Search over strain along [1-100] under uniaxial stress for a chosen uniaxial stress of AlGa5As6 (P3m1)

At which strain along [1-100] under uniaxial stress does the uniaxial stress of AlGa5As6 (P3m1) come to −0.722 GPa, within 0.200 GPa? Calculations with PBE in GPAW answer this. At present, the runs are limited to -1.6, -0.8, +0.8 and +1.6 %.

First, at +1.6 %: 1.637 GPa. So far the result is too high, and more stretching needs more tensile stress. This points to −0.8 % as the next setting. It gives −0.835 GPa. That result is close enough to −0.722 GPa, and the search stops after two runs.